The target is a band gap of 1.65 eV, within 0.10 eV. The candidates are 13 crystals that contain indium. One candidate at a time is calculated with r2SCAN+rVV10 in VASP 6.6.1. The structures used here come from an earlier relaxation with PBEsol. Already known for all candidates is the mean atomic mass. It appears in the table.

| candidate | mean atomic mass (u) |
|---|---|
| InCuAgSn (Pmn2_1) | 101.2 |
| In5SbAs2P2 (I-4m2) | 90.8 |
| TbInAu2 (Heusler) | 166.9 |
| Sc3InO6 (Cm) | 34.6 |
| ScAlInN3 (Imm2) | 38.1 |
| Al2In4PN5 (Cm) | 51.2 |
| In2Ag2Te3Se (C2) | 113.4 |
| SrLaInO4 (I4mm) | 57.9 |
| AlGaIn2Se6 (P-6m2) | 80.0 |
| Ga4InBi3P2 (R3m) | 108.3 |
| Sc3InN4 (Pmmn) | 38.2 |
| AlGaIn2Se6 (R3) | 80.0 |
| In3BAs4 (R3m) | 81.9 |

Earlier results for crystals that contain indium show a trend. Those with a higher mean atomic mass mostly have a smaller band gap. This guides the choice of candidate.

The first candidate is In3BAs4. Its band gap comes out as 0.00 eV.

This is below the target. The next candidate should have a lower mean atomic mass. The choice is Sc3InN4 (38.2 u), which gives 1.72 eV.

This crystal is the one that was looked for.